Sought among 10 crystals that contain scandium: a density of 3.80 g/cm³, within 0.08 g/cm³. Candidates are calculated one at a time with PBEsol in VASP. Known mean atomic mass of each candidate:

```json
[
  {"candidate": "Sc2Ni2SnS", "structure": "R3m", "mean atomic mass (u)": 59.7},
  {"candidate": "YScBN3", "structure": "P3m1", "mean atomic mass (u)": 31.1},
  {"candidate": "YSc4AlN6", "structure": "Cm", "mean atomic mass (u)": 31.6},
  {"candidate": "Sc2SeN", "structure": "P4/mmm", "mean atomic mass (u)": 45.7},
  {"candidate": "MgSc2C2", "structure": "P-3m1", "mean atomic mass (u)": 27.6},
  {"candidate": "Sc2AlGaInN5", "structure": "Imm2", "mean atomic mass (u)": 37.1},
  {"candidate": "Sc4Se3N", "structure": "Pm-3m", "mean atomic mass (u)": 53.8},
  {"candidate": "ScZrMnCo", "structure": "P4mm", "mean atomic mass (u)": 62.5},
  {"candidate": "Sc2In2N3F3", "structure": "C2", "mean atomic mass (u)": 41.9},
  {"candidate": "Na3Sc3Ga2N6", "structure": "P-6", "mean atomic mass (u)": 30.5}
]
```

For crystals that contain scandium, earlier results link a higher mean atomic mass mostly to a higher density. The choice of candidates follows this. The first candidate, MgSc2C2, gives 3.50 g/cm³. Below the target, so a higher mean atomic mass is tried next. YScBN3, at 31.1 u, gives 5.06 g/cm³. Linear estimate: mean atomic mass of about 28.3 u. Closest remaining candidate Na3Sc3Ga2N6 (30.5 u) gives 3.85 g/cm³. Close enough to 3.80 g/cm³, so this is the crystal sought.